I looked for the pressure at which the lattice parameter c of CoNiMo2P2 (P-62m) reaches 7.513 Å, within 0.003 Å, by calculating it with PBE in VASP. Only 0, 1.5, 3, 4.5 and 6 GPa can be used as settings.

The first run, at 0 GPa, gives 7.562 Å. The value so far is too high. Since pressure usually shortens the lattice parameters, I moved to 3 GPa, which gave 7.527 Å. A linear estimate from the last two points gives about 4.2 GPa, so I chose the nearest available setting, 4.5 GPa. This yields 7.511 Å. With 7.511 Å at 4.5 GPa, the target is met after three runs.